**The biaxial strain in the (010) plane that gives Ge4Sn3Te7 (C2/m) a chosen in-plane stress**

At which biaxial strain in the (010) plane does the in-plane stress of Ge4Sn3Te7 (C2/m) reach -1.25 GPa? A deviation of 0.20 GPa is allowed. The runs use PET-MAD-S 1.6 in UPET 0.3.1. The settings at which a calculation may be performed are restricted to -3, -1.5, +1.5 and +3 %.

The first run is at -3 %. It gives -2.90 GPa. So far the result was too low. It is known that more stretching needs more tensile stress. That pointed to +1.5 % as the next setting. The run gave 1.10 GPa. A linear estimate puts the target near -1.1 %. The nearest setting available is -1.5 %. There the result is -1.35 GPa. The target is -1.25 GPa, and this is within the tolerance. We stop here.